Our task is to find the pressure at which SnPb6S7 (R-3m) has a lattice parameter a of 4.208 Å, within 0.008 Å. Calculations with PBE, run in VASP, will answer it. Only the settings 0, 1.5, 3 and 4.5 GPa are open to calculation, and no values in between can be tried.

Starting at 4.5 GPa, we find 4.130 Å. So far the value is too low. Physics gives a clear hint here: pressure usually shortens the lattice parameters. Following that hint, we move to 1.5 GPa and obtain 4.194 Å. Since we are closer but not yet there, the next run goes further, to 0 GPa. It gives 4.232 Å. Linear interpolation between 0 GPa and 1.5 GPa suggests the target of 4.208 Å would be reached at about 0.9 GPa, but that is not one of the available settings. Neither 0 GPa nor 1.5 GPa lands within the tolerance. The closer one is 1.5 GPa, which gives 4.194 Å.